The task is to find, among 13 crystals that contain aluminium, a crystal with a formation energy of −1.422 eV/atom, to within 0.050 eV/atom, calculating one candidate at a time with PBEsol in the unnamed code.

Here is the mean nearest-neighbour distance for each candidate, taken from earlier calculations:

<table>
<tr><th>candidate</th><th>mean nearest-neighbour distance (Å)</th></tr>
<tr><td>AlGa3In2N6 (P3m1)</td><td>1.9585</td></tr>
<tr><td>AlGa4SbAs2P2 (Cm)</td><td>2.4097</td></tr>
<tr><td>TiNbAlC (P-6m2)</td><td>2.3030</td></tr>
<tr><td>Ba10Al10InPb (Pmm2)</td><td>3.1524</td></tr>
<tr><td>AlAu2 (I4/mmm)</td><td>2.7245</td></tr>
<tr><td>AlInCu2O5 (P6_3/mmc)</td><td>1.9322</td></tr>
<tr><td>AlGaO3 (R-3c)</td><td>1.8430</td></tr>
<tr><td>Al2Ga4As3P3 (Pm)</td><td>2.3804</td></tr>
<tr><td>Al3Ni2Ag (P4/mmm)</td><td>2.5233</td></tr>
<tr><td>AlBi3O6 (Imm2)</td><td>2.0649</td></tr>
<tr><td>TaAlC2 (R-3m)</td><td>2.1720</td></tr>
<tr><td>Al3GaIn2N6 (P3m1)</td><td>1.9360</td></tr>
<tr><td>AlFe2BiO6 (R3)</td><td>1.9428</td></tr>
</table>

What guides the choice is a trend in earlier results for crystals that contain aluminium: where the mean nearest-neighbour distance is larger, the formation energy is mostly higher too. Our first pick is Al3GaIn2N6. It comes out at −0.738 eV/atom. We're above the target, so we pick AlGaO3, whose mean nearest-neighbour distance of 1.8430 Å is smaller. That gives −2.415 eV/atom. The linear estimate from the last two results is a mean nearest-neighbour distance of about 1.8981 Å. Of those left, AlInCu2O5 is nearest, with 1.9322 Å, and it comes out at −1.432 eV/atom. That matches the target of −1.422 eV/atom, so this is the crystal the search was after.